Target: a mean nearest-neighbour distance of 1.864 Å ± 0.003 Å for YB6 (Pm-3m). Runs with r2SCAN in VASP 6.6.1 vary the biaxial strain in the (001) plane until the target is met. Runs are possible only at 0, +1.5, +3 and +4.5 %.

At +4.5 %, the first result is 1.882 Å. With the value too high, the search turns to +3 %, because stretching a crystal usually moves its atoms apart. The run gives 1.862 Å.

The value falls within the tolerance. No further run is needed. Between the runs, an interpolation puts exactly 1.864 Å at about +3.15 %.